Finding the strain along [0001] under uniaxial stress that gives B2SbAs (R3m) a chosen volume per atom

We want to find the strain along [0001] under uniaxial stress at which B2SbAs (R3m) has a volume per atom of 16.248 Å³, within 0.008 Å³. To find it, we use calculations with MACE-MPA-0, carried out in MACE. Calculations are available only at the following settings: -0.75, 0, +0.75 and +1.5 %.

The first run, at 0 %, gives 16.196 Å³. The value so far is too low. Since stretching a crystal usually gives it more volume, the next setting should lie on the side this indicates, so we try +0.75 %. It gives 16.244 Å³. With this, the target of 16.248 Å³ is met within the tolerance, and the search is complete.